At which biaxial strain in the (001) plane does the density of Lu4CoSn8 (Pmm2) reach 9.165 g/cm³, within 0.007 g/cm³? We answered this with calculations using r2SCAN in VASP. The available runs are restricted to -0.5, 0, +0.5 and +1 %, and intermediate settings were not computed.

Starting at 0 %, we obtain 9.131 g/cm³.

So far the result is too low. Because stretching a crystal usually lowers its density, the search continued with -0.5 % and obtained 9.170 g/cm³.

This is within the tolerance, which ends the search after two runs.

Interpolated between the calculated points, the value would be exactly 9.165 g/cm³ at around -0.436 %.